The task is to find the pressure at which ScB2 (P6/mmm) has a transverse speed of sound of 7.043 km/s, within 0.030 km/s. I use PET-OMAD-S in UPET for the calculations. For this exercise, runs are possible at 0, 5, 10, 15 and 20 GPa only.

The first calculation is at 20 GPa. It gives 7.470 km/s. Because the first setting was already the last one available in its direction, a value that is too high leaves me with one side to search. I pick 15 GPa and obtain 7.345 km/s. The linear estimate from the last two runs is about 2.9 GPa. I use 5 GPa, the nearest available setting, which gives 7.058 km/s. That is within the tolerance, which ends the search.